### A wanted uniaxial stress for KYAg10 (P6/mmm), reached by changing the strain along [1-100] under uniaxial stress

The uniaxial stress of KYAg10 (P6/mmm) should reach 0.5 GPa within 0.1 GPa. The strain along [1-100] under uniaxial stress is varied to find the point. Method: PBEsol, program: VASP. The available settings are -1.6, -0.8, +0.8 and +1.6 %. No others can be run.

The search starts at −0.8 %, which gives −0.6 GPa.
Current value: too low. Since more stretching needs more tensile stress, the search moves toward +0.8 %. The run at +0.8 % gives 0.5 GPa.
This lies within the tolerance. The search ends.